Searching among crystals that contain selenium for a wanted effective electron mass

We search among 8 crystals that contain selenium for one whose effective electron mass equals 0.26 mₑ to within 0.03 mₑ. Each candidate is calculated in turn, using PBE in VASP.

Each candidate's minimum direct gap is available from earlier calculations, and the table that follows sets these values side by side.

\begin{tabular}{lrr}
\hline
candidate & structure & minimum direct gap (eV) \\
\hline
MgZrSeC & P3m1 & 1.2 \\
NaCuH2Se2 & Pccm & 1.1 \\
HgPb3Se4 & R-3m & 0.5 \\
SnSeS & I2\_12\_12\_1 & 1.6 \\
TaBiSe4 & I4\_1/a & 0.5 \\
La2Se2S & P-6m2 & 1.6 \\
Zn2TeSe & R3m & 0.5 \\
CdPbTeSe & Pmm2 & 1.3 \\
\hline
\end{tabular}

In earlier results for crystals that contain selenium, a larger minimum direct gap has mostly been accompanied by a larger effective electron mass. We use this trend to decide which of the candidates to examine.

Taking HgPb3Se4 first, we obtain 0.20 mₑ.

Since the value lies below the target, we turn to a crystal with a larger minimum direct gap, namely MgZrSeC with 1.2 eV, and obtain 0.98 mₑ.

Since the value lies above the target, we turn to a crystal with a smaller minimum direct gap, namely NaCuH2Se2 with 1.1 eV, and obtain 0.24 mₑ.

Because this result meets the target of 0.26 mₑ within the tolerance, this crystal is the one the search was after.